The search covers 12 crystals that contain germanium. Transverse speed of sound is calculated successively with MACE-MPA-0+D3(BJ) in MACE until a value within 0.05 km/s of 3.85 km/s is found. Mean atomic mass of the candidates, known in advance:

<table>
<tr><th>candidate</th><th>structure</th><th>mean atomic mass (u)</th></tr>
<tr><td>ZrGeO4</td><td>P4/nbm</td><td>37.98</td></tr>
<tr><td>HfGeO4</td><td>P2_12_12</td><td>52.52</td></tr>
<tr><td>Si3Ge2SnN8</td><td>Pm</td><td>32.88</td></tr>
<tr><td>ZrHfSiGeO8</td><td>I-4</td><td>41.54</td></tr>
<tr><td>Ba2SiGeN4</td><td>I-4</td><td>53.93</td></tr>
<tr><td>HfZnCdGeO6</td><td>R3</td><td>52.49</td></tr>
<tr><td>SiGe3C4</td><td>P-43m</td><td>36.75</td></tr>
<tr><td>HfSiGeSnO8</td><td>Pm</td><td>43.83</td></tr>
<tr><td>GeTeO4</td><td>Cmmm</td><td>44.04</td></tr>
<tr><td>HfGeO4</td><td>P2_1/m</td><td>52.52</td></tr>
<tr><td>Zr2GeSnO8</td><td>I-42m</td><td>41.81</td></tr>
<tr><td>Zn4SiGeSn2O12</td><td>R3</td><td>39.58</td></tr>
</table>

Trend used for selection, valid for crystals that contain germanium: a higher mean atomic mass usually goes with a lower transverse speed of sound, according to earlier results. Candidate 1: Ba2SiGeN4, result 2.83 km/s. This is too low, so a crystal with a lower mean atomic mass is next: Zr2GeSnO8, with 41.81 u. It gives 3.43 km/s. A straight line through the last two results puts the target at a mean atomic mass of about 33.33 u. Of the candidates left, Si3Ge2SnN8 comes nearest, at 32.88 u, and it gives 4.06 km/s. Fitting a straight line to the last two points gives a mean atomic mass of about 35.86 u. SiGe3C4, at 36.75 u, is the nearest match left. It yields 4.73 km/s. SiGe3C4 does not follow the rule of thumb: its result lies further from the target. Mean atomic mass alone does not determine the outcome. Since the value is above the target, ZrHfSiGeO8 is chosen for its higher mean atomic mass (41.54 u). Result: 3.75 km/s. Linear estimate from the last two results: mean atomic mass ≈ 41.05 u. Nearest remaining candidate: Zn4SiGeSn2O12 (39.58 u), result 3.82 km/s. Search complete: this crystal meets 3.85 km/s.